### Search for a target band gap among crystals that contain oxygen

Aim: find which of 9 crystals that contain oxygen reaches a band gap of 3.4 eV, give or take 0.1 eV. Method r2SCAN+D3(BJ), program unnamed, one crystal at a time. Structure relaxation was done earlier, with PBEsol.

For all candidates the mean atomic mass is known beforehand, as listed here:

| candidate | structure | mean atomic mass (u) |
|---|---|---|
| Nb2O5 | Pmmn | 38 |
| Na8TiSn3O12 | C2 | 32 |
| Na2SnO3 | C2/c | 35 |
| Na2TiO3 | C2/c | 24 |
| ScAl2BiO6 | P2_1/c | 40 |
| LaTa2AgO7 | I-4m2 | 66 |
| Sc2AlGaSiO8 | Cm | 26 |
| SrCaRu2O6 | I-42m | 43 |
| Zr4HfO10 | R-3m | 47 |

Earlier results for crystals that contain oxygen show that those with a higher mean atomic mass mostly have a smaller band gap. I use this to choose the next candidate.

The first crystal I calculate is Nb2O5, with a band gap of 2.7 eV.

The result is too low. Next is Na8TiSn3O12, with a mean atomic mass of 32 u, which is lower. It gives 3.4 eV.

This crystal meets the target of 3.4 eV, and the search is over.